# Setting the lattice parameter a of InAuTeS (R3m) by pressure

The goal is the pressure at which InAuTeS (R3m) has a lattice parameter a of 4.30 Å, to within 0.01 Å. Each run uses PBE in CP2K 2026.2. The available settings are 0, 1.5, 3 and 4.5 GPa. No others can be computed.

We start at 0 GPa and get 4.34 Å. Current value: too high. Because pressure usually shortens the lattice parameters, we move to 1.5 GPa. Result: 4.30 Å. The target is 4.30 Å, and this result lies within the tolerance. We stop here.